### Biaxial strain in the (001) plane needed to reach a target density in SiS2 (Ibam)

Using PBE+D3(BJ) in the unnamed plane-wave code, we determine at which biaxial strain in the (001) plane the density of SiS2 (Ibam) comes to 2.107 g/cm³, within 0.005 g/cm³. For this question, results exist at 0, +0.8, +1.6 and +2.4 % only.

The first run, at 0 %, gives 2.143 g/cm³.

The value so far is too high. Since stretching a crystal usually lowers its density, the next setting to try is +0.8 %, which gives 2.109 g/cm³.

The value of 2.109 g/cm³ at +0.8 % meets the target of 2.107 g/cm³, so the search is complete after two runs.